## Tuning the density of MgZnSnO4 (Imma) by pressure

I sought the pressure at which the density of MgZnSnO4 (Imma) comes to 5.57 g/cm³ with a tolerance of 0.01 g/cm³, running PET-OMAD-S calculations in UPET at several settings. The available data are limited to the settings 0, 1.5, 3 and 6 GPa.

The first run, at 0 GPa, gives 5.51 g/cm³.

It is known that pressure raises the density. With the current value too low, this points me towards 1.5 GPa, where the result is 5.57 g/cm³.

The result falls within the tolerance, and two runs were enough to reach it.